### Search over pressure for the change in volume per atom of Be2PtRu (P4/mmm)

Be2PtRu (P4/mmm): vary pressure until the change in volume per atom is -2.312 % (tolerance 0.100 %). Calculated with r2SCAN+rVV10 using the unnamed plane-wave code. Runs are available only at 2, 4, 6 and 8 GPa.

First run at 2 GPa gives -0.820 %. Result of the first run is above the target. That run already sat at the limit of the range, so the search can only move one way. 6 GPa gives -2.358 %.

This is within the tolerance around the target of -2.312 %, so the search ends here after two runs. For reference: -2.312 % exactly at about 5.88 GPa (interpolated).